This section searches 14 crystals that contain tantalum for one whose Young's modulus is 79 GPa, within 10 GPa. Each candidate is calculated in turn with PET-MAD-S 1.6 in UPET. The table below collects the volume per atom of the candidates, as found in earlier calculations.

| candidate | volume per atom (Å³) |
|---|---|
| ZrTaGe2 (Pmmm) | 17.862 |
| Ta4NbC5 (P-6m2) | 11.598 |
| TaNbW2 (Pmmm) | 16.894 |
| TaIrSi2 (Pmn2_1) | 14.284 |
| TaNb3As2N2 (Cm) | 14.037 |
| Ta4As3P (C2) | 16.899 |
| Ta2Nb2AsP3 (C2) | 16.250 |
| La2TaNbS8 (C2) | 23.566 |
| TaNb6P7 (R-3m) | 16.459 |
| Ta2NbWO8 (Imm2) | 11.619 |
| TiTaSi2 (Pmmm) | 15.032 |
| Hf3TaNb2C6 (P-3m1) | 11.739 |
| TaSiC2 (P-4m2) | 12.213 |
| TaMoN2 (P-3m1) | 10.416 |

Since earlier results for crystals that contain tantalum show that those with a larger volume per atom mostly have a lower Young's modulus, the volume per atom of each candidate offered a guide to where its Young's modulus would lie.

Starting with Ta4As3P, the calculation gives 244 GPa. This is above the target, and La2TaNbS8 is chosen next for its larger volume per atom of 23.566 Å³. It yields 73 GPa. This crystal is the one that was looked for, and the search ends after two runs.